Target: volume per atom of 9.209 Å³ for GaAlN2 (R-3m), within 0.009 Å³. Setting to vary: strain along [0001] under uniaxial stress. Calculations with PBE in VASP. Settings are limited to -0.8, 0, +0.8 and +1.6 %. Other values cannot be run.

At 0 % the value is 9.090 Å³. The result is too low. From physics, stretching a crystal usually gives it more volume. So the search goes to +0.8 %. It gives 9.148 Å³. A line through the last two points hits the target near +1.64 %. Closest option is +1.6 %. Got 9.208 Å³. Close enough to 9.209 Å³. Search done after three runs.